Which biaxial strain in the (001) plane gives Al3AsP2 (C222) a volume per atom of 21.722 Å³, within 0.020 Å³? This is found by calculation, with PBEsol in VASP. Calculations are limited to 0, +0.8, +1.6 and +2.4 %.

A first run is made at 0 %. It gives 21.245 Å³. So far the result is too low. It is known that stretching a crystal usually gives it more volume. The search therefore moves to +1.6 %, which gives 21.562 Å³.

A straight line through the last two runs reaches the target at about +2.41 %. The nearest available setting, +2.4 %, gives 21.709 Å³. This lies close enough to the target of 21.722 Å³, and the search stops after three runs.

For reference, the runs above in the order they were made.

| strain (%) | volume per atom (Å³) |
|---|---|
| 0 | 21.245 |
| 1.6 | 21.562 |
| 2.4 | 21.709 |